Calculations with PBE in VASP are used to find, among 13 crystals of space group R-3m that contain sulfur, one whose volume per atom is 16.21 Å³ within 0.70 Å³. Candidates are taken one at a time.

For every candidate, the mean atomic mass is known in advance:

| candidate | mean atomic mass (u) |
|---|---|
| Nb3Sn2S2 | 82.89 |
| Al3S4I | 42.01 |
| Be3Te2S | 52.38 |
| In3S2 | 81.72 |
| Be3Cd2S | 47.32 |
| BiS | 120.52 |
| Cd3SnS4 | 73.02 |
| Zn2S3 | 45.39 |
| Tl3S2 | 135.45 |
| Li2ScS2 | 24.59 |
| Zn2S | 54.27 |
| Ga3S2 | 54.66 |
| Be3CdS2 | 33.93 |

In earlier results for crystals of space group R-3m that contain sulfur, a larger volume per atom was mostly found where the mean atomic mass was higher. This relation, limited to crystals of space group R-3m that contain sulfur, is used to select candidates. For Nb3Sn2S2, the first candidate, the volume per atom comes out at 21.00 Å³. The result is above the target, which points to a crystal with a lower mean atomic mass. Cd3SnS4, whose mean atomic mass is 73.02 u, gives 46.60 Å³. With Cd3SnS4 the result moves the wrong way, so the mean atomic mass is only a rough guide. The search continues from here. Since the result exceeds the target, Li2ScS2 is chosen next for its lower mean atomic mass of 24.59 u. Its value is 16.25 Å³. The crystal sought has therefore been found, after three runs.